At which share of Se replaced by S does the volume per atom of GeSnSe4 (P2/m) reach 20.833 Å³, within 0.100 Å³? I answer this with PBE+D3(BJ) calculations in GPAW. In this workflow I am limited to the settings 0, 25, 50, 75 and 100 %.

I start at 75 %, which gives 21.737 Å³. Too high so far. I need a second point to see the direction, and the run at 100 % gives 20.882 Å³. This result is close enough to the target of 20.833 Å³, and I end the search after two runs.